**A search of crystals that contain silicon for a chosen minimum direct gap**

Calculations with TASK in GPAW are used, one candidate at a time, to find which of 11 crystals that contain silicon reaches a minimum direct gap of 4.2 eV, allowing 0.2 eV. Before these calculations, each structure was relaxed with PBE.

The following table lists the candidates with the mean atomic mass of each, taken as known.

```
candidate,structure,mean atomic mass (u)
SrY2Si2,P4mm,64.3
SiGeO4,Cmmm,27.5
Zr3Si3N8,R3,33.6
SiO2,I4_1/amd,20.0
Si14GePb,P-42m,42.1
SiGe3,P3m1,61.5
SiC,P6_3mc,20.0
SiC,wurtzite,20.0
SrSc2Si2,P4mm,46.7
Si5Ge,P3m1,35.5
Si5Ge5Sn2,P3m1,61.7
```

For crystals that contain silicon, earlier calculations indicate that where the mean atomic mass is higher, the minimum direct gap is mostly smaller. This trend steers the search.

1. The crystal Si5Ge5Sn2 comes first, and its minimum direct gap turns out to be 0.2 eV.
2. The value is too low, which points to a lower mean atomic mass. The next choice, Si5Ge at 35.5 u, yields 2.0 eV.
3. That is too low, so a crystal with a lower mean atomic mass is chosen next: SiO2, whose mean atomic mass is 20.0 u. It gives 9.0 eV.
4. A linear estimate through the previous two points places the target at a mean atomic mass near 30.6 u. Of the untried candidates, Zr3Si3N8 with 33.6 u lies closest and comes out at 3.4 eV.
5. Following a straight line through the last two results, the target should lie at a mean atomic mass of about 31.7 u. The nearest candidate still available is SiGeO4, with 27.5 u, and it gives 4.4 eV.

This meets the target of 4.2 eV within the tolerance, so this crystal is the match, after five runs.